At which biaxial strain in the (001) plane does the mean nearest-neighbour distance of GaInTe2 (I4/mcm) equal 2.823 Å, within 0.001 Å? The question is answered by PBEsol calculations in VASP. Calculations can be carried out only at the following settings: 0, +1.2, +2.4 and +3.6 %.

The first run, at 0 %, gives 2.828 Å.

At the limit of the range the value obtained was higher than required. The search therefore moves inward to +1.2 %, for which the calculation gives 2.823 Å.

As this is within the tolerance of the target value, no further runs were made. The search required two runs.